# Finding the biaxial strain in the (001) plane at which BaPtGe (P2_13) reaches a target mean nearest-neighbour distance

For BaPtGe (P2_13), the question was which biaxial strain in the (001) plane would bring the mean nearest-neighbour distance to 2.6837 Å, within 0.0006 Å. Runs with r2SCAN in VASP were made to settle it. Runs could be carried out only at -3, -2, -1 and 0 %, so the search was restricted to these settings.

A first run was made at 0 %. It gave 2.6926 Å.
The result so far was too high. Since stretching a crystal usually moves its atoms apart, the next run used -2 %, which gave 2.6840 Å.
The value was within the tolerance of the target, which ended the search.